A search through crystals that contain titanium for a given formation energy

This search aims to find which of 14 crystals that contain titanium reaches a formation energy of -1.99 eV/atom, to within 0.10 eV/atom. The calculations use PBE in the unnamed code, one crystal after another. Earlier calculations already provide the volume per atom of each candidate, listed in the table below.

| candidate | volume per atom (Å³) |
|---|---|
| Ti5Nb (Cm) | 17.545 |
| Ti2Ga3 (P4/m) | 15.879 |
| TiNbInC (P-6m2) | 15.487 |
| Ti2TaVO8 (P1) | 10.998 |
| Zr3TiO8 (I-42m) | 11.312 |
| HfTiAlCuO6 (R3) | 10.573 |
| BaHfTi2O6 (P4/mmm) | 12.078 |
| TiMo5N6 (P-3m1) | 10.013 |
| TiSO5 (Pnma) | 14.149 |
| TiTa3 (Fm-3m) | 17.957 |
| TiMo2N3 (P-3m1) | 9.939 |
| Ti2TaNbMo4 (P2_1/m) | 16.433 |
| Ba2HfTiO6 (P4mm) | 14.106 |
| HfTi2 (C2/m) | 19.150 |

The choice is guided by a trend seen in earlier results for crystals that contain titanium: those with a larger volume per atom mostly have a higher formation energy as well.

The first candidate is HfTiAlCuO6, and its formation energy comes out at -2.59 eV/atom.

The result falls short, which calls for a crystal with a larger volume per atom. The choice falls on BaHfTi2O6, at 12.078 Å³, and the calculation gives -2.69 eV/atom.

Against expectation, BaHfTi2O6 takes the value away from the target. The volume per atom alone cannot decide the matter, and the search goes on. Being too low, the result points towards a larger volume per atom, so Ba2HfTiO6 is tried next. Its volume per atom is 14.106 Å³, and it yields -3.21 eV/atom.

With Ba2HfTiO6, the value went the wrong way, which shows that the volume per atom is not the only thing that matters. Even so, the search carries on. Being too low, the result points towards a larger volume per atom, so Ti5Nb is tried next. Its volume per atom is 17.545 Å³, and it yields 0.05 eV/atom.

Following a straight line through the last two points leads to a volume per atom of about 15.393 Å³. The best match left is TiNbInC, with 15.487 Å³, and the calculation returns -0.62 eV/atom.

The value lies above the target. A smaller volume per atom is needed, and TiSO5, with 14.149 Å³, gives -2.03 eV/atom.

That falls inside the tolerance, so this is the crystal the search set out to find.